The task is to find, among 9 crystals of space group R-3, one whose volume per atom is 10.8 Å³ to within 0.2 Å³. Each candidate is calculated in turn with PBE+U in VASP 6.6.1.

To guide the search, we use the mean atomic mass of each candidate, which is already available:

```json
[
  {"candidate": "Cr8TlO13", "mean atomic mass (u)": 37.65},
  {"candidate": "BaHf2Ni2O8", "mean atomic mass (u)": 56.90},
  {"candidate": "KNiAsO4", "mean atomic mass (u)": 33.82},
  {"candidate": "LiTi2Ni6O13", "mean atomic mass (u)": 30.13},
  {"candidate": "LiVC2O6", "mean atomic mass (u)": 17.79},
  {"candidate": "NaNiAsO4", "mean atomic mass (u)": 31.51},
  {"candidate": "ZrNiO3", "mean atomic mass (u)": 39.58},
  {"candidate": "RbNiAsO4", "mean atomic mass (u)": 40.44},
  {"candidate": "Eu3Zn5Fe", "mean atomic mass (u)": 93.18}
]
```

Among crystals of space group R-3, a higher mean atomic mass mostly goes with a larger volume per atom, according to earlier results. This helps us choose the next candidate.

Our first choice is RbNiAsO4, which gives 16.0 Å³. Too high. We therefore choose LiVC2O6, whose mean atomic mass is lower (17.79 u), and find 9.7 Å³. From a straight line through the last two results we estimate a mean atomic mass of 21.74 u. The nearest candidate left is LiTi2Ni6O13, with 30.13 u, giving 10.8 Å³. This crystal meets the requirement, and we stop here after three runs.